The question is which of 10 crystals of space group P6/mmm that contain cobalt has a formation energy of 0.29 eV/atom, within 0.03 eV/atom. I calculate the formation energy for one candidate at a time with PBEsol in Quantum ESPRESSO 7.5.

Before starting, I collect the known mean nearest-neighbour distance of each candidate from earlier calculations in a table.

\begin{tabular}{lr}
\hline
candidate & mean nearest-neighbour distance (Å) \\
\hline
CaMg9Co2 & 2.72 \\
ZrCo6Si6 & 2.35 \\
TiCo6Ge6 & 2.41 \\
HfCo6Si6 & 2.35 \\
VCo6Si6 & 2.33 \\
YCo5 & 2.46 \\
TiCo6Si6 & 2.34 \\
LaCo5 & 2.50 \\
CoSn & 2.58 \\
CaLi9Co2 & 2.63 \\
\hline
\end{tabular}

In earlier results for crystals of space group P6/mmm that contain cobalt, the ones with a larger mean nearest-neighbour distance have mostly shown a higher formation energy. This guides which candidate I try next.

For the first candidate, HfCo6Si6, the result is -0.65 eV/atom.

With the result below the target, I go to a larger mean nearest-neighbour distance and calculate CaLi9Co2 (2.63 Å). It gives 0.28 eV/atom.

That matches the target of 0.29 eV/atom within the tolerance, and I stop after two runs.